Task: determine the pressure for which the bulk modulus of MgAgSb (half-Heusler) equals 95.67 GPa to within 1.00 GPa, using PBEsol calculations in VASP. The available settings are 0, 1.5, 3 and 6 GPa. Runs cannot be performed anywhere else.

Run 1 at 3 GPa: 81.44 GPa. The result is too low. To find the direction a second run is needed: at 1.5 GPa it gives 74.48 GPa. A linear estimate from the last two runs puts the target near 6.1 GPa. We take the closest setting, 6 GPa, and obtain 95.01 GPa. This falls within the tolerance, which ends the search.

For reference, all of the runs are set out below in the order in which they were made.

| pressure (GPa) | bulk modulus (GPa) |
|---|---|
| 3 | 81.44 |
| 1.5 | 74.48 |
| 6 | 95.01 |